To find at which pressure the density of states near the Fermi level of Nb (bcc) comes to 1.409 states/eV per atom, within 0.007 states/eV per atom, we ran calculations with LDA in VASP 6.6.1. Runs are possible at 0, 5, 10, 15 and 20 GPa and at no other setting.

The first run, at 0 GPa, gives 1.467 states/eV per atom. The starting setting sat at the edge of what is available, and the value it produced is too high. That leaves only settings on one side. Running 5 GPa next gives 1.424 states/eV per atom.

The result moved toward the target but did not reach it. Continuing in the same direction, the run at 10 GPa gives 1.387 states/eV per atom. No available setting meets the tolerance. The target of 1.409 states/eV per atom lies between the results for the neighbouring settings 5 GPa and 10 GPa, but neither result is close enough. The nearer one is 5 GPa, at 1.424 states/eV per atom. A straight line between the two results reaches 1.409 states/eV per atom at about 7.0 GPa.